Which strain along [001] under uniaxial stress gives Si5C (I-4m2) a uniaxial stress of 3.3 GPa, within 0.3 GPa? This is determined with optB88-vdW in CP2K 2026.2. Runs are possible only at the following settings: -2, -1, +1 and +2 %.

Starting at -1 % gives -1.7 GPa. So far the result is too low, and because more stretching needs more tensile stress, the search moves to +2 %: 3.5 GPa. That meets the target: +2 %, with 3.5 GPa.